Among 11 crystals that contain zinc we look for a crystal whose band gap is 1.55 eV to within 0.09 eV. Each candidate is calculated separately with PBEsol, using FLEUR MaX-R8.1.

Known mean atomic masses of the candidates:

<table>
<tr><th>candidate</th><th>structure</th><th>mean atomic mass (u)</th></tr>
<tr><td>Zn2CdS3</td><td>Imm2</td><td>56.56</td></tr>
<tr><td>Mn3Zn4Pt</td><td>Cmmm</td><td>77.68</td></tr>
<tr><td>ZnHgTeSe</td><td>R3m</td><td>118.14</td></tr>
<tr><td>MgZn2S3</td><td>P3m1</td><td>41.87</td></tr>
<tr><td>ZnBi</td><td>Pbca</td><td>137.18</td></tr>
<tr><td>Li2ZnCl4</td><td>spinel</td><td>31.58</td></tr>
<tr><td>MgZnAl4Se8</td><td>F-43m</td><td>59.24</td></tr>
<tr><td>TiZnCu2</td><td>Heusler</td><td>60.08</td></tr>
<tr><td>MgZnBiSbN4</td><td>I-4m2</td><td>59.56</td></tr>
<tr><td>ZnCdSeS</td><td>R3m</td><td>72.21</td></tr>
<tr><td>MgZnTe2</td><td>P3m1</td><td>86.22</td></tr>
</table>

For crystals that contain zinc, earlier results suggest that a higher mean atomic mass usually comes with a smaller band gap, so the choice follows that trend. The search begins with ZnHgTeSe, and the result is 0.00 eV. The last value is too low. Choosing a lower mean atomic mass leads to Mn3Zn4Pt, with a mean atomic mass of 77.68 u, which gives 0.00 eV. The value is too low. Moving to a lower mean atomic mass, we calculate MgZn2S3, whose mean atomic mass is 41.87 u, and obtain 2.23 eV. Linear estimate from the last two results: the target should lie at a mean atomic mass near 52.79 u. The closest remaining candidate is Zn2CdS3, with 56.56 u. Its result is 1.57 eV. Since this value is within the tolerance of the target, the crystal is the one sought, found after four runs.